This section follows a search for the pressure that brings the lattice parameter c of BaHfTi2O6 (R32) to 13.492 Å, with a tolerance of 0.020 Å, based on PET-OMat-S runs in UPET. Runs are available at 0, 3, 6 and 9 GPa and at no other settings, which means the setting in question can only be one of these.

The first run, at 0 GPa, gives 13.668 Å. It is known that pressure usually shortens the lattice parameters. With the current value too high, this pointed the search toward 6 GPa, and the run there gave 13.359 Å.

A straight line through the last two runs reaches the target at about 3.4 GPa, so the nearest available setting, 3 GPa, is taken next and gives 13.506 Å. This satisfies the tolerance, and the search is complete.